## Choice of share of Mg replaced by Zn for a target lattice parameter a in MgF2 (P4_2/mnm)

Problem: at which share of Mg replaced by Zn does the lattice parameter a of MgF2 (P4_2/mnm) reach 4.6715 Å, within 0.0060 Å? Calculations with SevenNet-l3i5+D3(BJ) in SevenNet 0.13.0 answer this. Only the following settings are available for calculation: 0, 25, 50, 75 and 100 %.

The first run, at 100 %, gives 4.7562 Å.

The first run lies at a limit of the range, and its result is too high. Only one direction is left. The run at 50 % gives 4.7025 Å.

Fitting a straight line to the last two runs gives roughly 21 %. The closest setting is 25 %, where the value is 4.6749 Å.

This meets the target 4.6715 Å within the tolerance. The search ends, having taken three runs.